At which pressure does the mean nearest-neighbour distance of NaAs (P2_12_12_1) come to 2.6775 Å, within 0.0050 Å? Calculations with PET-OMat-S in UPET 0.3.1 are used to answer this. Results can be obtained for 0, 1, 2, 3 and 4 GPa, and for no setting in between or beyond.

At 0 GPa, the first calculation gives 2.7361 Å. The last result is too high. Given that pressure usually brings the atoms closer together, the search moves to 1 GPa. This setting yields 2.7053 Å. A linear estimate based on the last two runs gives roughly 1.9 GPa. The next run uses 2 GPa, nearest to that, and yields 2.6806 Å. This meets the target within the tolerance. The search ends after three runs.